## Screening crystals of space group I4/mmm by density

The target is a density of 7.241 g/cm³, within 0.500 g/cm³, among 13 crystals of space group I4/mmm. Each candidate's density is calculated in turn with PBEsol in the unnamed code. For every candidate, the mean atomic mass is known in advance:

```
candidate,mean atomic mass (u)
InCuAu2,143.08
Ta2AlRu,122.49
Pt,195.08
Cu5Ag3,80.17
V2Pb3O7,69.62
NaZn2Ge2,59.80
Zn2Sn3S5,64.72
TiIr3,156.13
Ti2NbN3,38.44
Cu2AgAu,107.98
AlInCoNi,64.86
TaMo2,124.28
Eu3In2O5F2,66.96
```

Earlier results for crystals of space group I4/mmm point to a rule that holds for most of them: a higher mean atomic mass goes with a higher density. The candidates were picked on that basis. I started with Cu5Ag3. Its density comes out as 9.912 g/cm³. That is too high, so the next candidate has a lower mean atomic mass: NaZn2Ge2, at 59.80 u. It gives 5.323 g/cm³. A linear estimate through the last two results puts the mean atomic mass at about 68.31 u. The nearest remaining crystal, V2Pb3O7 at 69.62 u, gives 9.261 g/cm³. A straight line through the last two results puts the target at a mean atomic mass of about 64.58 u. Of those left, Zn2Sn3S5 comes nearest (64.72 u), and it gives 5.082 g/cm³. The value is too low, so a higher mean atomic mass is needed. Eu3In2O5F2, at 66.96 u, gives 7.243 g/cm³. So this crystal is the one that was wanted, and no further candidates need to be checked.